For 11 crystals of three elements, the aim is to find one with an effective hole mass of 0.30 mₑ (tolerance 0.05 mₑ). The effective hole mass was obtained one candidate at a time, using LAK in VASP. Geometries were taken from a previous relaxation with r2SCAN.

Values of minimum direct gap known from earlier calculations are listed below for each candidate:

```
candidate        minimum direct gap (eV)
InAlN2 (Cm)                        1.931
TiSi4C5 (R3m)                      1.605
Zn6SeS5 (P3m1)                     2.677
SiGeSn2 (P-4m2)                    0.679
Cd5SeS4 (R3m)                      1.489
HfTiO4 (C2/m)                      3.918
B4PN3 (Cm)                         1.641
Zn5Te4S (R3m)                      1.145
Mg3Zn5Te8 (Pm)                     2.279
HfGeO4 (Pmmn)                      2.066
Ga8As5P3 (P2)                      1.946
```

For crystals of three elements, earlier results show that a larger minimum direct gap mostly goes with a larger effective hole mass. This was used to guide the choice.

The first candidate is HfGeO4, for which an effective hole mass of 1.48 mₑ is obtained.

This is too high, so a crystal with a smaller minimum direct gap is taken next: SiGeSn2, with a minimum direct gap of 0.679 eV. It gives 0.08 mₑ.

From a straight line through the two most recent results, a minimum direct gap of about 0.897 eV is expected to meet the target. Zn5Te4S, with 1.145 eV, is nearest among those left and yields 0.28 mₑ.

This crystal is thus the one that was sought, found after three runs.